With r2SCAN+D3(BJ)-ATM in the unnamed plane-wave code, 9 crystals of space group Cmc2_1 are calculated one at a time until a band gap within 0.200 eV of 4.829 eV is found. Known mean atomic mass of the candidates:

```
candidate	mean atomic mass (u)
GaInTe3	113.47
Sr2ZnAsP	69.30
NaGe2N3	35.05
BaZnF4	46.45
Al3As2P	43.63
GaInS3	56.14
HC2N3	11.18
MgZrTiO5	30.42
GaInO3	46.51
```

Earlier results for crystals of space group Cmc2_1 show that those with a higher mean atomic mass mostly have a smaller band gap. This guides the choice of candidates.

Candidate 1: GaInS3. Result: 2.291 eV.

Too low. Moving to a lower mean atomic mass, the search takes HC2N3, whose mean atomic mass is 11.18 u, and obtains 4.963 eV.

This crystal is therefore the one sought, and no further candidates are examined.